This search determines the share of Ga replaced by Al that brings the density of LiGaC (half-Heusler) to 4.91 g/cm³ (tolerance 0.10 g/cm³). Each run is a PBEsol calculation in VASP. Runs are available only at 0, 25, 50, 75 and 100 %.

Run 1 at 75 %: 3.19 g/cm³.

The result is below the target. To learn the direction, a run at 25 % follows, which gives 4.34 g/cm³.

A linear estimate from the last two runs puts the target near 0 %. The closest setting available is 0 %, and it yields 4.91 g/cm³.

The search is complete after three runs, since this value is within the tolerance.